Here the question is which of 11 crystals of space group I4mm reaches a transverse speed of sound of 4.970 km/s, give or take 0.100 km/s. The transverse speed of sound is computed for one candidate at a time, with PBEsol in the unnamed code.

The table below gives the mean nearest-neighbour distance for each candidate, taken from earlier calculations.

| candidate | mean nearest-neighbour distance (Å) |
|---|---|
| Ti2VCN2 | 2.06 |
| Zr4Ti4CuAg3 | 2.80 |
| BaSr3Sb2O | 2.88 |
| HfTaNbC3 | 2.22 |
| Cs2PtClF5 | 2.27 |
| TiTaNbN3 | 2.12 |
| Nb2V2Si4As3P | 2.53 |
| Ta4Se3SN4 | 2.32 |
| LaGa3Pt | 2.62 |
| Nb2VCN2 | 2.09 |
| LaGa3Rh | 2.60 |

Earlier results for crystals of space group I4mm show that those with a larger mean nearest-neighbour distance mostly have a lower transverse speed of sound, and we use this to guide the choice. LaGa3Rh is the first candidate. Its result is 1.992 km/s. The result is too low. Going to a smaller mean nearest-neighbour distance leads us to Nb2VCN2 (mean nearest-neighbour distance 2.09 Å), with a result of 4.627 km/s. Because the last result is too low, the next choice is Ti2VCN2, a crystal with a smaller mean nearest-neighbour distance (2.06 Å). It gives 6.051 km/s. The outcome of this search is negative. Based on the results in hand and on the rule that steered the choice of candidates, we expected the right crystal to have a mean nearest-neighbour distance somewhere between 2.06 Å and 2.09 Å. The remaining candidates all lie outside that range, so no further run was set up. Of the crystals computed, Nb2VCN2 gave the nearest value, 4.627 km/s.